Selecting from crystals of space group R3m by longitudinal speed of sound

Which of 11 crystals of space group R3m has a longitudinal speed of sound of 6.0 km/s, within 0.1 km/s? The longitudinal speed of sound is calculated with MACE-MPA-0+D3(BJ) in MACE 0.3.16, one candidate at a time.

The table lists the mean nearest-neighbour distance of each candidate from earlier calculations.

\begin{tabular}{lr}
\hline
candidate & mean nearest-neighbour distance (Å) \\
\hline
MgZn3CdS5 & 2.36 \\
ScInN2 & 2.11 \\
Zn2Be3Cd2Se7 & 2.33 \\
Mg2Pb3SeS4 & 2.79 \\
Zn2Be3Cd2Te7 & 2.54 \\
Li3NbTe3Se & 2.54 \\
Zn3Cd2Se2S3 & 2.41 \\
Zn2Be3Cd2S7 & 2.20 \\
Sc2Al2InN5 & 2.16 \\
CuSiAsS & 2.21 \\
Zn3CdO4 & 2.00 \\
\hline
\end{tabular}

Earlier results for crystals of space group R3m show that those with a larger mean nearest-neighbour distance mostly have lower values of longitudinal speed of sound. This guides the choice.

For CuSiAsS, the first candidate, the longitudinal speed of sound is 5.4 km/s.

That is too low, so a crystal with a smaller mean nearest-neighbour distance comes next: ScInN2, with 2.11 Å. It gives 6.0 km/s.

Being close enough to 6.0 km/s, this crystal ends the search.